## Adjusting the biaxial strain in the (001) plane to obtain a target in-plane stress for InCuGeSe4 (I-4)

To locate the biaxial strain in the (001) plane giving an in-plane stress of 0.7 GPa (within 0.1 GPa) for InCuGeSe4 (I-4), a series of r2SCAN calculations was run in VASP. The grid of settings comprised -2, -1, +1 and +2 % only.

At +1 %, the initial calculation yielded 0.4 GPa. The result was too low. It is known that more stretching needs more tensile stress. The search therefore moved to +2 %, and this run gave 0.7 GPa. With this result inside the tolerance, the search ended.